# Locating a target formation energy among crystals of four elements

The question here is which of 12 crystals of four elements has a formation energy of −1.45 eV/atom, within 0.10 eV/atom. The formation energy is calculated with LDA in VASP 6.6.1, one candidate at a time. The following table gives the mean nearest-neighbour distance of the candidates, as found in earlier calculations.

```json
[
  {"candidate": "Ta3Nb2WC6", "structure": "P-62m", "mean nearest-neighbour distance (Å)": 2.2194},
  {"candidate": "TaMnAlCo", "structure": "F-43m", "mean nearest-neighbour distance (Å)": 2.5257},
  {"candidate": "Mn3PtIrMo3", "structure": "Pm", "mean nearest-neighbour distance (Å)": 2.5255},
  {"candidate": "BiSb3Te4S2", "structure": "Cm", "mean nearest-neighbour distance (Å)": 2.8408},
  {"candidate": "Zn3Pb2Te4Se", "structure": "Imm2", "mean nearest-neighbour distance (Å)": 2.6991},
  {"candidate": "Sr2HfSnO6", "structure": "I4/m", "mean nearest-neighbour distance (Å)": 2.1466},
  {"candidate": "MnCd2NiO4", "structure": "P3m1", "mean nearest-neighbour distance (Å)": 1.9826},
  {"candidate": "BaZr2SnO6", "structure": "Pmm2", "mean nearest-neighbour distance (Å)": 2.1426},
  {"candidate": "Zn4TeSe2S", "structure": "Amm2", "mean nearest-neighbour distance (Å)": 2.3807},
  {"candidate": "Li4TeSeO6", "structure": "P1", "mean nearest-neighbour distance (Å)": 1.8429},
  {"candidate": "Al4TeSe2S", "structure": "R3m", "mean nearest-neighbour distance (Å)": 2.4590},
  {"candidate": "YSc2In2N5", "structure": "R3m", "mean nearest-neighbour distance (Å)": 2.2756}
]
```

Since earlier results for crystals of four elements show that a larger mean nearest-neighbour distance mostly goes with a higher formation energy, this trend serves as a guide in the search.

Starting with Ta3Nb2WC6, we obtain −0.22 eV/atom.

This is too high, so we turn to a crystal with a smaller mean nearest-neighbour distance: Li4TeSeO6, with 1.8429 Å. It gives −1.84 eV/atom.

Joining the two most recent results by a straight line, the target should lie at a mean nearest-neighbour distance of roughly 1.9335 Å. We therefore try MnCd2NiO4 (1.9826 Å) and obtain −1.01 eV/atom.

Here the search comes to an end without success. According to the guiding rule and the values computed so far, the wanted crystal should have a mean nearest-neighbour distance from 1.8429 Å to 1.9826 Å, but no untried candidate lies in that range. The nearest result was that of Li4TeSeO6, −1.84 eV/atom.